**Screening crystals that contain palladium for a target mean nearest-neighbour distance**

Using UPET with PET-MAD-S 1.6, candidates from 11 crystals that contain palladium are calculated one by one until one has a mean nearest-neighbour distance of 2.753 Å within 0.009 Å.

Known values of mean atomic mass for the candidates are as follows.

```
candidate,mean atomic mass (u)
Cs2Pd2PtS4 (Fmmm),89.1
Al3Pd4Ge (R3),72.4
ZnPd (CsCl type),85.9
ZrHfPdSi (Pm),101.1
PdSb (NiAs type),114.1
InAuPdPt (Pmm2),153.3
HfPdGe2 (P4/mmm),107.5
La2Pd3IrGe4 (P4mm),108.0
Co2NiPdGe4 (Pm),71.7
LaPd2Sb2 (P4/nmm),119.1
ZrPdSn (half-Heusler),105.5
```

The choice is guided by earlier results for crystals that contain palladium: where the mean atomic mass is higher, the mean nearest-neighbour distance is mostly larger too.

A first calculation, for Cs2Pd2PtS4, returns 2.651 Å. Since the result falls short of the target, ZrPdSn follows, with a higher mean atomic mass of 105.5 u, and yields 2.751 Å. This crystal is the one sought, matching 2.753 Å. The search ends after two runs.